The question here concerns Ti2FeMo (P2/m): what strain along [001] under uniaxial stress brings its volume per atom to 14.788 Å³, give or take 0.007 Å³? Calculations with MACE-MPA-0, carried out in MACE, provide the answer. For this question we are restricted to runs at -2, -1, 0, +1 and +2 %.

The first run, at 0 %, gives 14.764 Å³.

The result up to this point is too low. It is known that stretching a crystal usually gives it more volume, so the setting has to be shifted accordingly, and with +1 % the calculation gives 14.801 Å³. Between the neighbouring settings 0 % and +1 % the result passes the target of 14.788 Å³, but neither of them lands within the tolerance. The search therefore stops here, with +1 % as the closest setting at 14.801 Å³. Drawing a straight line between the two results, one would expect to hit the target at about +0.6 %.